We look for a crystal among 15 crystals that contain phosphorus with an elastic constant C12 of 55 GPa. A result within 3 GPa counts. Each candidate is calculated on its own with SevenNet-l3i5 in SevenNet. The table below lists the volume per atom of each candidate. These values come from earlier calculations.

```
candidate,volume per atom (Å³)
SrAlP (P4/nmm),26.64
Nb5P6 (P6_3/mcm),16.62
AlGa2In2P5 (R3m),22.94
AlInBiP (P3m1),30.16
Y4PSe3 (Pm-3m),23.79
GaP (zinc blende),20.86
AlP (rock salt),15.86
LiIn3P2Te2 (P-4m2),29.99
Li2NbPO6 (R3),10.00
In4P3N (P-43m),23.05
ThNi2P2 (P4/nmm),15.19
Mg2SnPBr3 (P4/mmm),25.66
Al3In2As3P2 (R3m),24.71
In3SbP2 (I-4m2),29.67
CdGeAsP (R3m),25.66
```

Among crystals that contain phosphorus, a larger volume per atom mostly goes with a lower elastic constant C12. This is known from earlier results. It guided my choice.

Our first candidate is Y4PSe3, with a calculated elastic constant C12 of 31 GPa. Since the result is too low, we look for a smaller volume per atom. GaP has 20.86 Å³. Its result is 55 GPa. The value is close enough to 55 GPa. This crystal is the answer.